**Which of the crystals of space group R3m has the wanted elastic constant C33**

The task: among 14 crystals of space group R3m, find one with an elastic constant C33 of 129.4 GPa, within 10.0 GPa. Each candidate is calculated in turn with PET-OMat-S in UPET. We start from earlier calculations. They give the following volume per atom for the candidates.

| candidate | volume per atom (Å³) |
|---|---|
| Cd5Hg3SeS7 | 26.898 |
| NiCu2Ag3Sn2 | 16.742 |
| WMoC | 12.492 |
| TaNb3Co8 | 12.641 |
| Zn2Cd3SeS4 | 24.401 |
| Si2Ge2Sn | 24.718 |
| GaIn2AuSb4 | 33.132 |
| Y3AlInN5 | 13.115 |
| Al2Cu2Pt | 14.043 |
| CdHgS2 | 26.548 |
| LiInS2 | 23.439 |
| Mg5TeSe2S2 | 26.704 |
| Be3CdSeS3 | 17.578 |
| Al2NiCu | 13.367 |

For crystals of space group R3m, earlier results help. When the volume per atom is larger, the elastic constant C33 is mostly lower. The choice follows this trend.

Candidate one is TaNb3Co8. Its calculated elastic constant C33 is 377.0 GPa. That is too high. So a crystal with a larger volume per atom comes next: Si2Ge2Sn, whose volume per atom is 24.718 Å³. It gives 127.8 GPa. The result matches 129.4 GPa within the tolerance. The search among the crystals stops here.